For Mo2C (Pbcn), a density of 9.103 g/cm³ is targeted, with a tolerance of 0.009 g/cm³. The strain along [100] under uniaxial stress is varied, and each setting is calculated with PBE in GPAW 26.7.0. The search is restricted to -3, -1.5, 0, +1.5 and +3 %, since runs are possible at these settings alone.

At 0 %, the result is 9.041 g/cm³. It is known that stretching a crystal usually lowers its density. With the current value too low, this fixes the side on which the next setting lies. The run at −1.5 % gave 9.085 g/cm³. The last step went the right way but not far enough. The next run is at −3 %, further on. It gives 9.131 g/cm³. The target of 9.103 g/cm³ lies between the results for −3 % and −1.5 %. These two settings are neighbours among those available. Neither result lies within the tolerance. The closer of the two is −1.5 %, with 9.085 g/cm³. A straight line between the two results reaches the target at about −2.1 %.